Which of the crystals that contain oxygen has the desired band gap?

Among 14 crystals that contain oxygen, I looked for one with a band gap of 0.95 eV (within 0.10 eV), calculating candidates one by one with PBE in the unnamed code.

For each candidate, the formation energy from earlier calculations is as follows.

| candidate | structure | formation energy (eV/atom) |
|---|---|---|
| Sr4ZrSn3O12 | P4/m | -2.470 |
| LiHf2BiO6 | P4/mmm | -2.466 |
| ZrWO4 | Pc | -2.452 |
| MgNb2Pb3O9 | P-3m1 | -2.074 |
| SrLa2O4 | Cmcm | -3.141 |
| KSc2TaO6 | P4mm | -2.847 |
| Mn2NiO3 | P-3m1 | -1.077 |
| AlInO3 | C2/m | -2.238 |
| ZrNbPb2O6 | P4/mmm | -2.183 |
| TiWO5 | Amm2 | -2.432 |
| CsLaZrHfO6 | Amm2 | -3.135 |
| BPO4 | I-4 | -2.282 |
| Cd2Bi2O7 | C2/m | -0.798 |
| SrSn2PbO6 | P4mm | -1.737 |

Among crystals that contain oxygen, a higher formation energy has generally gone together with a smaller band gap in earlier results. The selection here is guided accordingly. For the first candidate, Sr4ZrSn3O12, the band gap comes out as 2.66 eV. That is too high, so the next candidate should have a higher formation energy: SrSn2PbO6, at -1.737 eV/atom. It gave 0.98 eV. This crystal is therefore the one that was sought.